Goal: a shear modulus of 123.98 GPa, within 5.00 GPa, among 16 crystals that contain yttrium. One candidate per run, calculated with PET-OMAD-S in UPET 0.3.1. The formation energy of every candidate is known from earlier calculations and is listed below.

\begin{tabular}{lrr}
\hline
candidate & structure & formation energy (eV/atom) \\
\hline
YSc4InN6 & C2/m & -1.6464 \\
YSc3Sb4 & R-3m & -1.0420 \\
YSc2AlN4 & I4/mmm & -1.6894 \\
YIn2BN4 & I4/mmm & -0.0980 \\
YMg & CsCl type & -0.1030 \\
Y2InPdGe4 & P4/mmm & -0.5715 \\
YNbBe2Ge2 & P-3m1 & -0.5381 \\
KYAu10 & P6/mmm & -0.2527 \\
Y4Sb2AsP & P2/m & -1.4050 \\
YSc2AlN4 & P4/mmm & -1.7131 \\
YScAlN3 & Cm & -1.6239 \\
YOs4Sb12 & Im-3 & -0.1085 \\
YAlIn2N4 & I4/mmm & -0.6074 \\
LaY4Mg5 & P4/mmm & -0.1057 \\
Y4Bi3As & Pm-3m & -1.0646 \\
YSc2InN4 & Cmme & -1.4194 \\
\hline
\end{tabular}

For crystals that contain yttrium, the shear modulus is mostly lower where the formation energy is higher, according to earlier results. The next candidate is chosen on this basis.

The search starts with LaY4Mg5, whose shear modulus comes out as 18.13 GPa. Since the value is too low, the next candidate is YScAlN3, whose formation energy is lower (-1.6239 eV/atom). Result: 114.99 GPa. Too low. A candidate with a lower formation energy is next, YSc2AlN4 (P4/mmm) (-1.7131 eV/atom), which gives 142.86 GPa. To lower the result, YSc4InN6 is tried, with a higher formation energy of -1.6464 eV/atom. It gives 123.85 GPa. This crystal is the match, found after four runs.